Using VASP 6.6.1 and PBE+D3(BJ)+U, we look for the pressure at which the calculated lattice parameter c of ZnSn3O4 (P4mm) equals 4.2759 Å, allowing a deviation of 0.0200 Å. For this task, the runs have been set up at 0, 1.5, 3 and 6 GPa and at no other settings.

A first run at 3 GPa gives a value of 4.4118 Å. Our current result is too high, and we know that pressure usually shortens the lattice parameters. This tells us which side of the range to search, and the next run, with 6 GPa, gives 4.2658 Å. Since the value now falls within the tolerance, no further runs are needed, and the search finishes after two runs. Interpolated between the runs, the setting for exactly 4.2759 Å comes out at around 5.79 GPa.